# Matching a target mean nearest-neighbour distance within a set of crystals of three elements

Among 11 crystals of three elements, we look for one whose mean nearest-neighbour distance comes to 1.90 Å, with a tolerance of 0.04 Å. We compute the mean nearest-neighbour distance candidate by candidate, using PBEsol in VASP 6.6.1. The following table gives the mean atomic mass for each candidate, which is known before the search.

```
candidate,structure,mean atomic mass (u)
KMgP,P4/nmm,31.46
MnInF3,R3m,45.35
Ti4Al3C6,P6_3/mmc,26.50
BaSrSi4,P2/m,56.22
Cu3AgCl4,P-43m,55.04
Ti6Ga16Ni7,Fm-3m,62.54
Hg2TeS,R-3m,140.21
LiMn2O4,spinel,25.83
AlHO2,Pnma,15.00
NbCrSi,P3m1,57.66
Mn3CuC,Pm-3m,48.07
```

To choose the next candidate, I rely on earlier results for crystals of three elements: those with a higher mean atomic mass mostly have a larger mean nearest-neighbour distance.

We start with NbCrSi, whose mean nearest-neighbour distance comes out at 2.47 Å.

This is above the target, so we pick a crystal with a lower mean atomic mass next: AlHO2, with a mean atomic mass of 15.00 u. It gives 1.37 Å.

A linear estimate from the last two results points to a mean atomic mass of about 35.55 u. KMgP comes closest among those left, with 31.46 u, and gives 2.88 Å.

A straight line through the last two results places the target at a mean atomic mass of about 20.78 u. Of the remaining candidates, LiMn2O4 comes closest (25.83 u), and it gives 1.92 Å.

This matches 1.90 Å within the tolerance, so the search ends here after four runs.